### Screening crystals of space group P4/nmm for a target Young's modulus

Which of 14 crystals of space group P4/nmm has a Young's modulus of 255.9 GPa, within 9.0 GPa? The candidates were calculated one at a time with SevenNet-0 in SevenNet 0.13.0 to answer this. Previous calculations supply the volume per atom for all candidates, listed in the table that follows.

```
candidate   volume per atom (Å³)
ThSbS                       25.7
LaSnO                       23.5
InAuBi                      27.5
ZrSeO                       15.4
LaMnAs                      20.9
ZrNbN2                      12.0
ThSbSe                      26.9
YScN2                       13.3
CoSiGe                      13.9
BaSrHfTiO6                  13.7
NiSiGe                      14.6
Na2Ag2TeSe                  24.4
LuHS                        14.4
ThSbTe                      30.2
```

Earlier results for crystals of space group P4/nmm show that those with a larger volume per atom mostly have a lower Young's modulus, and this guided the choice of candidates.

1. The search begins with BaSrHfTiO6, which gives a Young's modulus of 245.2 GPa.
2. As the result falls short of the target, YScN2, with a smaller volume per atom of 13.3 Å³, is calculated next and gives 255.2 GPa.

This crystal meets the target within the tolerance and ends the search.